This section traces a search for the biaxial strain in the (001) plane at which the density of states near the Fermi level of Sr2VO4 (I4/mmm) equals 0.36 states/eV per atom, within 0.01 states/eV per atom, based on PBEsol calculations performed in VASP. Calculations are available only at the following settings: -1.5, -0.75, 0, +0.75 and +1.5 %.

The search opens with a run at 0 %, which gives 0.33 states/eV per atom. The value is too low, but with only one point the direction is unclear. A run at +1.5 % gives 0.39 states/eV per atom. A linear estimate from the last two results places the target near +0.75 %. We therefore run at +0.75 %, the closest available setting, and obtain 0.36 states/eV per atom. That result is close enough to the target, so no further runs are needed. In total the search took three runs.